Among 11 crystals of space group P1, I wanted to find one with a band gap of 2.52 eV, allowing 0.10 eV. Rather than calculating all of them, I computed the band gap with revPBE in GPAW for one candidate after another. The geometries come from an earlier relaxation with PBEsol. The table below gives the mean atomic mass of every candidate, which was known before the search began.

```
candidate,mean atomic mass (u)
HfSiGeO6,42
In12BiSb2As3P6,93
Ti2SiGeN4O2,28
In4SbAsP2,90
Sc2Al4GaInO12,29
In4BiAsP2,101
YAlGaN3,38
AlGa6InAs2P6,56
Al3Ga4InSb8,91
In12Bi2SbAs3P6,97
AlGa10SbP12,51
```

In earlier results for crystals of space group P1, the mean atomic mass and the band gap have mostly moved in opposite directions, a higher mean atomic mass going with a smaller band gap. I follow this trend in picking the next candidate.

The search starts with Sc2Al4GaInO12. Its band gap is 3.73 eV. This is too high, so I turned to a crystal with a higher mean atomic mass: AlGa10SbP12, whose mean atomic mass is 51 u. It gives 0.37 eV. From the last two results, a linear estimate gives a mean atomic mass of about 37 u for the target. The candidate left with the closest mean atomic mass is YAlGaN3 (38 u), and it gives 2.46 eV. I stop here, since this crystal meets the target of 2.52 eV.